This entry records the search for the strain along [1-100] under uniaxial stress at which the mean nearest-neighbour distance of SiC (P3m1) reaches 1.8696 Å, within 0.0010 Å. Each run is a PBEsol calculation performed in GPAW 26.7.0. Calculations are available only at the following settings: -2, -1, 0, +1 and +2 %.

The first run, at 0 %, gives 1.8884 Å. So far the result is too high. It is known that stretching a crystal usually moves its atoms apart. The search therefore moves to -1 %, which yields 1.8787 Å. A straight line through the last two runs reaches the target at about -1.9 %. The nearest available setting is -2 %, which gives 1.8696 Å. This lies within the tolerance around the target of 1.8696 Å, and the search ends after three runs.

A complete list of the runs, arranged in the order in which they were made, is given in the table below.

```
strain (%),mean nearest-neighbour distance (Å)
0,1.8884
-1,1.8787
-2,1.8696
```